To find the strain along [111] under uniaxial stress at which ZnO (zinc blende) has a volume per atom of 12.298 Å³ (within 0.008 Å³), I did a series of PBE runs with Quantum ESPRESSO 7.5. The calculations can only be run at -0.8, 0, +0.8 and +1.6 %.

To begin with I did a run at 0 % and got 12.316 Å³. So far the value had come out too high. As stretching a crystal usually gives it more volume, the sensible next step was −0.8 %, and that run gave 12.275 Å³. None of the available settings gets within the tolerance. The target of 12.298 Å³ sits between the results for −0.8 % and 0 %, adjacent settings, and the better of them is 0 % with 12.316 Å³. A linear interpolation suggests the target would be reached at about −0.35 %.